### How a crystal with a target maximum zone-centre phonon frequency without LO shift is picked out from crystals of space group Fm-3m

Here it is shown how one of 11 crystals of space group Fm-3m can be found with a maximum zone-centre phonon frequency without LO shift within 20.00 cm⁻¹ of 709.03 cm⁻¹. Each calculation is made with r2SCAN in the unnamed code and covers a single candidate.

For each candidate, the volume per atom has been calculated before. The values are as follows.

```
candidate  volume per atom (Å³)
Ba2ZrPbO6                15.259
Ba2TaGaO6                13.100
CaZrF6                   19.416
Sr2NbInO6                13.656
BaZr2PbO6                14.634
Cs2LiLaI6                45.906
Cs2TeCl6                 32.844
In2SiF6                  16.688
Ba2TiTaO6                13.285
Ca6SnBiN2                23.281
LiAg7                    17.011
```

Among crystals of space group Fm-3m, a larger volume per atom has mostly been found together with a lower maximum zone-centre phonon frequency without LO shift in earlier results. The search is guided by this rule.

The first candidate is BaZr2PbO6, for which a maximum zone-centre phonon frequency without LO shift of 820.06 cm⁻¹ is obtained. The value is too high. The next candidate is therefore CaZrF6, whose volume per atom of 19.416 Å³ is larger, and 629.16 cm⁻¹ is found for it. The next candidate is chosen with a straight line through the last two results, which meets the target at a volume per atom of about 17.415 Å³. This is closest to LiAg7 (17.011 Å³), which gives 273.05 cm⁻¹. The result for LiAg7 has moved away from the target, against the rule of thumb. So volume per atom is not all that counts, and the search is continued. A smaller volume per atom should bring the value up, so Ba2ZrPbO6 is chosen, with 15.259 Å³. Its result is 750.06 cm⁻¹. The result lies above the target. For this reason In2SiF6 is taken next, as its volume per atom is larger (16.688 Å³). A value of 710.87 cm⁻¹ is obtained. Since the result is close enough to the target, 709.03 cm⁻¹, this crystal is taken as the answer.